Tuning the uniaxial stress of Mg14AgSb (P-6m2) by strain along [0001] under uniaxial stress

At which strain along [0001] under uniaxial stress does the uniaxial stress of Mg14AgSb (P-6m2) reach -0.277 GPa, within 0.050 GPa? This is determined by calculations with SevenNet-l3i5 in SevenNet 0.13.0. No settings other than -2, -1, +1 and +2 % can be run.

At -2 %, -0.542 GPa is obtained. Because more stretching needs more tensile stress, and the value obtained so far is too low, the search was moved to -1 %. This run gave -0.274 GPa.

This meets the target of -0.277 GPa within the tolerance. No further runs were made. For exactly -0.277 GPa, interpolation between runs gives about -1.01 %.